**Which pressure yields the wanted minimum direct gap in BaO2 (Pnma)**

The goal is the pressure at which BaO2 (Pnma) has a minimum direct gap of 5.42 eV, to within 0.01 eV. Each run uses HSE06@PBE in GPAW. All crystal structures had been relaxed with r2SCAN before these calculations. The available settings are 0, 1.5, 3 and 4.5 GPa. No others can be computed.

Start at 0 GPa. This gives 5.28 eV.

The value from the first run is too low. That run used an extreme setting, so every remaining setting lies on one side. We try 3 GPa next and get 5.37 eV.

By a linear estimate, the target lies at about 4.7 GPa. The closest available setting is 4.5 GPa, and it gives 5.42 eV.

The target is 5.42 eV, and this result lies within the tolerance. We stop here.